Locating the biaxial strain in the (100) plane at which Fe3Ni3Si2 (Pmmm) attains a given density

At what biaxial strain in the (100) plane does the density of Fe3Ni3Si2 (Pmmm) reach 7.39 g/cm³, within 0.01 g/cm³? We answer this with MACE-MPA-0 calculations in MACE. Runs are limited to -2, -1, 0, +1 and +2 %, and no intermediate settings are available.

We begin at +2 %, which gives 7.33 g/cm³. Physically, stretching a crystal usually lowers its density. As the value so far is too low, the next run was made with 0 %, which yields 7.39 g/cm³. The deviation from the target is now within the tolerance. In all, two runs were made.